Among 16 films that contain cadmium, we are looking for one whose ionisation energy is 4.82 eV, to within 0.10 eV. Each candidate is calculated in turn with LDA in CP2K. The structures used here come from an earlier relaxation with PBEsol.

Earlier calculations provide the band gap of every candidate, as listed here.

| candidate | crystal structure | film | band gap (eV) |
|---|---|---|---|
| CdTe(11-20) | wurtzite | 11.5 Å | 1.515 |
| Zn3CdHgSe5(100) | Imm2 | 6.2 Å | 1.213 |
| MgCd2Se3(100) | I-4m2 | 6.4 Å | 1.702 |
| Zn4CdSe5(11-20) | R3m | 6.1 Å | 1.767 |
| ZnCdO2(11-20) | P3m1 | 5.1 Å | 1.112 |
| Zn3Cd2SeS4(11-20) | R3m | 4.0 Å | 2.311 |
| NaLaCd4P4(100) | P2/m | 7.0 Å | 0.881 |
| MnCdSeS(11-20) | R3m | 3.8 Å | 0.419 |
| CdHg4Te5(11-20) | R3m | 6.9 Å | 1.004 |
| ZnCd3Se4(11-20) | P3m1 | 4.2 Å | 2.296 |
| CdF2(110) | fluorite | 21.0 Å | 2.542 |
| Zn3CdO4(11-20) | P3m1 | 4.9 Å | 1.309 |
| Cd2SnO4(010) | Pbam | 10.0 Å | 0.618 |
| MgCdSeS(11-20) | R3m | 4.2 Å | 2.575 |
| Cd5TeS4(11-20) | R3m | 8.4 Å | 1.358 |
| CdSO4(100) | Pmn2_1 | 13.0 Å | 2.753 |

Earlier results for films that contain cadmium show that those with a larger band gap mostly have a higher ionisation energy as well. We use this to guide the choice among the candidates.

Our first calculation is for CdTe(11-20), with a result of 5.48 eV. The value lies above the target, so we turn to CdHg4Te5(11-20), whose band gap of 1.004 eV is smaller. It comes out at 5.11 eV. A straight line through the last two results puts the target at a band gap of about 0.603 eV. Of the candidates left, Cd2SnO4(010) comes nearest (0.618 eV), and it gives 6.32 eV. The result for Cd2SnO4(010) moved away from the target, against the rule of thumb, so band gap is not all that matters. The search goes on. We are too high, which points to a crystal with a smaller band gap. With 0.419 eV, MnCdSeS(11-20) fits, and it gives 4.86 eV. With that, this crystal meets the target of 4.82 eV, and no further candidates need checking.